Screening films that contain yttrium for a target ionisation energy

For 9 films that contain yttrium I look for an ionisation energy of 7.647 eV, allowing 0.100 eV. The ionisation energy is calculated in GPAW 26.7.0 with PBEsol, one candidate after another. The structures used here had been relaxed beforehand with PBE, not with the method of the calculations themselves.

From earlier calculations, the candidates have the band gaps shown here.

```
candidate	crystal structure	film	band gap (eV)
La2YSc3In3N9(010)	–	7 Å, La at the surface	1.138
LiYNCl(11-20)	R3m	3.5 Å	2.069
NaYF4(11-20)	R-3m	7.9 Å	6.149
Y2Si3N4O3(100)	P-42_1m	3.8 Å	2.584
YN(110)	rock salt	3.5 Å	0.897
YScInN3(110)	I4mm	7.1 Å	0.727
YTaO4(100)	I-4m2	8.0 Å	3.510
Y2Si2O7(110)	C2/m	10.8 Å	4.196
YZnAsO(100)	P4/nmm	7.9 Å	0.951
```

Among films that contain yttrium, a larger band gap has mostly gone with a higher ionisation energy in earlier results. I let this guide which candidate to try. I start with Y2Si3N4O3(100) and obtain 5.084 eV. Since the result lies below the target, I choose a candidate with a larger band gap. It is NaYF4(11-20) (6.149 eV), and the result is 7.707 eV. With this result the crystal matches the target, and I stop.